Of 10 crystals of two elements, which reaches a shear modulus of 59 GPa, within 2 GPa? Calculations with MEAM in LAMMPS 22 Jul 2025 answer this, one candidate at a time. The mean nearest-neighbour distance of each candidate, known from earlier calculations, is listed below.

| candidate | structure | mean nearest-neighbour distance (Å) |
|---|---|---|
| Fe4Ni | I4/mmm | 2.4674 |
| FePd | P3m1 | 2.5989 |
| Ni5Pd3 | P2/m | 2.5755 |
| CoNi2 | CdI2 type | 2.4905 |
| LiMg2 | P6_3/mmc | 3.0019 |
| CoCu | R-3m | 2.5155 |
| CoPt | Pmma | 2.6598 |
| CoNi | P4/mmm | 2.4971 |
| NiPd | P4/nmm | 2.5621 |
| MnCo3 | Pmmm | 2.4952 |

The choice is guided by earlier results for crystals of two elements: a larger mean nearest-neighbour distance usually comes with a lower shear modulus.

Starting with CoNi2 gives a shear modulus of 93 GPa. The value lies above the target, so CoPt is chosen for its larger mean nearest-neighbour distance, 2.6598 Å. It yields 76 GPa. Too high. Next is a crystal with a larger mean nearest-neighbour distance: LiMg2, at 3.0019 Å. It gives 9 GPa. The three runs ended without a result for 59 GPa. No untried candidate has a mean nearest-neighbour distance between 2.6598 Å and 3.0019 Å, the range in which the results and the search rule place the wanted crystal. The closest was CoPt, with 76 GPa.